A uniaxial stress of −8.161 GPa, within 0.700 GPa, was sought for MnCo5Ni4 (P3m1) by varying the strain along [1-100] under uniaxial stress. All runs were performed with PET-OMat-S in UPET. Results can be obtained at -3, -1.5, +1.5 and +3 %, and at no other settings.

The search was begun at −1.5 %, where −3.848 GPa was obtained. The result up to this point was too high. This, together with the fact that more stretching needs more tensile stress, led to −3 % being calculated next, and −7.798 GPa was obtained. The search was concluded at −3 %, where −7.798 GPa meets the target, after two runs.